To find the strain along [0001] under uniaxial stress at which HfSiC2 (P3m1) has a transverse strain of -0.3 % (within 0.1 %), I ran PBEsol calculations in Quantum ESPRESSO 7.5. Calculations can only be done at -2, -1, +1 and +2 %.

I started at -1 %, which gives 0.3 %.

So far the value is too high. The next setting follows from the fact that a crystal that is stretched in one direction usually shrinks across it, which points to +1 %. Its result is -0.3 %.

With this result inside the tolerance, the search is complete after two runs.